## Search among crystals that contain scandium for a wanted bulk modulus

Target bulk modulus 182.5 GPa, tolerance 3.0 GPa, among 9 crystals that contain scandium. Calculations one candidate at a time, PET-OMAD-S in UPET 0.3.1. Candidates and their volume per atom from prior calculations:

```
candidate     structure  volume per atom (Å³)
YScIn2N4             Cm                  12.7
Sc3CuAu2Si3        Amm2                  16.3
Sc3GaC            Pm-3m                  17.4
YSc2N3           I4/mmm                  12.3
Sc5GaN6            C2/m                  10.9
Sc4SN3            Pm-3m                  12.6
Sc4Cu2AsPSe4       C222                  24.4
Sc4Se3N           Pm-3m                  17.6
Sc6AlInN8         P-42m                  13.8
```

Guide for the search: in crystals that contain scandium, earlier results pair a larger volume per atom mostly with a lower bulk modulus.

Run 1: Sc4SN3. Result 165.3 GPa. A smaller volume per atom should raise the result. Candidate Sc5GaN6 (10.9 Å³) gives 194.3 GPa. A straight line through the last two results puts the target at a volume per atom of about 11.6 Å³. Nearest among those left: YSc2N3 (12.3 Å³), giving 182.5 GPa. That matches the target within tolerance. The search ends with this crystal.